The aim is to find, among 11 crystals of two elements, a crystal with a band gap of 9.36 eV within 0.10 eV. Candidates are calculated one after another with HSE06 in VASP 6.6.1. Structural relaxation was done beforehand, with LDA. The table below lists the mean atomic mass of each candidate, which is already known.

| candidate | structure | mean atomic mass (u) |
|---|---|---|
| SrF2 | fluorite | 41.9 |
| HgSb | Pbca | 161.2 |
| ZnSe | wurtzite | 72.2 |
| Ba3Si2 | P4_32_12 | 93.6 |
| ZnTe | zinc blende | 96.5 |
| Na2Te | antifluorite | 57.9 |
| WS3 | ReO3 type | 70.0 |
| K2Ga3 | I4/mmm | 57.5 |
| SiSn | Pmma | 73.4 |
| SnO2 | Fd-3m | 50.2 |
| Sb3As | R3m | 110.1 |

Within crystals of two elements, those with a higher mean atomic mass have mostly shown a smaller band gap in earlier results, and this guides the search.

The search begins with Ba3Si2. Its band gap is 0.86 eV. To bring the value up, the search moves to a lower mean atomic mass. With 41.9 u, SrF2 is chosen, and it gives 9.39 eV. That matches the target of 9.36 eV, so this is the crystal that was sought.